We seek, among 14 films with (0001) faces, a crystal with a work function of 4.13 eV. A deviation of 0.08 eV is accepted. Each candidate is calculated separately with PBE, using VASP.

For each candidate, the mean nearest-neighbour distance has already been calculated. We collect these values here.

| candidate | crystal structure | film | mean nearest-neighbour distance (Å) |
|---|---|---|---|
| Ge4F(0001) | – | 13 Å, H-capped, F at the surface | 2.195 |
| Hf5Ga4Sn6(0001) | – | 13 Å, Ga at the surface | 2.888 |
| Tb(0001) | – | 9 Å, Tb at the surface | 3.520 |
| LiZn3(0001) | P6_3/mmc | 6.6 Å | 2.744 |
| LuSc(0001) | – | 11 Å, Sc at the surface | 3.238 |
| ScZn3(0001) | P6_3/mmc | 8.8 Å | 2.730 |
| LuHf(0001) | – | 11 Å, Hf at the surface | 3.134 |
| In3Ni2(0001) | P-3m1 | 10.7 Å | 2.664 |
| Ti(0001) | P6/mmm | 13.2 Å | 2.703 |
| Ag(0001) | hcp | 4.8 Å | 2.939 |
| ZrNb(0001) | – | 8 Å, Nb at the surface | 2.807 |
| Fe3Co2(0001) | R-3m | 4.1 Å | 2.302 |
| Mg3Cd(0001) | P6_3/mmc | 10.2 Å | 3.138 |
| Ir2Ru(0001) | CdI2 type | 20.1 Å | 2.679 |

Earlier results for films with (0001) faces show a pattern. Those with a larger mean nearest-neighbour distance mostly have a smaller work function. This guides the choice of candidates. First, Fe3Co2(0001) is calculated. Its work function is 4.35 eV. This is too high. The next candidate should have a larger mean nearest-neighbour distance. We take In3Ni2(0001), with a mean nearest-neighbour distance of 2.664 Å. It gives 4.12 eV. With this result the target is met. The search ends here.